We ask at which biaxial strain in the (001) plane the volume per atom of Cs2BrCl (C2/m) reaches 45.69 Å³, within 0.07 Å³, and answer with PBE calculations in SIESTA. Runs are available at -0.8, 0, +0.8 and +1.6 % and at no other setting, so the answer must be one of these.

We begin at 0 %, which gives 46.16 Å³. The last value is too high, and stretching a crystal usually gives it more volume. So we step to -0.8 %, where the calculation returns 45.72 Å³. This result meets the target within the tolerance, and the search ends.